The task is to find, among 8 crystals of space group R3m, a crystal with a basal-plane product of resistivity and mean free path of 8.912 ×10⁻¹⁶ Ω m², give or take 0.300 ×10⁻¹⁶ Ω m². Calculations with PBEsol, carried out in Quantum ESPRESSO, are made for one candidate after another.

Earlier calculations give the volume per atom of each candidate, and these values are listed in the table below.

```
candidate,volume per atom (Å³)
TaWMoC2,11.8
TaNbCN,10.8
V2AlC,11.7
TiVCN,9.1
ZrVWC2,12.0
TiTaVC2,11.3
ZrTiVC2,12.2
BaZn2Ni,21.7
```

For crystals of space group R3m, earlier results suggest that the volume per atom and the basal-plane product of resistivity and mean free path tend to rise together: a larger volume per atom mostly comes with a larger basal-plane product of resistivity and mean free path. This guides the choice of candidates.

1. For the first candidate, TaNbCN, the basal-plane product of resistivity and mean free path is found to be 6.765 ×10⁻¹⁶ Ω m².
2. The result falls short of the target. We therefore choose ZrTiVC2, with its larger volume per atom of 12.2 Å³, and the calculation gives 11.187 ×10⁻¹⁶ Ω m².
3. Since the value lies above the target, we turn to a crystal with a smaller volume per atom, namely V2AlC with 11.7 Å³, and obtain 8.934 ×10⁻¹⁶ Ω m².

With that, the search is over, since this crystal matches the target within the tolerance after three runs.